**Finding the biaxial strain in the (0001) plane at which SiGe (P3m1) reaches a target density**

At what biaxial strain in the (0001) plane is the density of SiGe (P3m1) 3.80 g/cm³, to within 0.01 g/cm³? We find out with LDA calculations in Quantum ESPRESSO. Runs are possible only at 0, +1.2, +2.4 and +3.6 %.

Starting at 0 %, the calculation returns 4.02 g/cm³. With the value too high, the search turns to +1.2 %, because stretching a crystal usually lowers its density. The run gives 3.95 g/cm³. The last two runs, joined by a straight line, point to about +3.8 %. The next run, at +3.6 %, the nearest available setting, gives 3.80 g/cm³. This lies within the tolerance, so the search ends after three runs.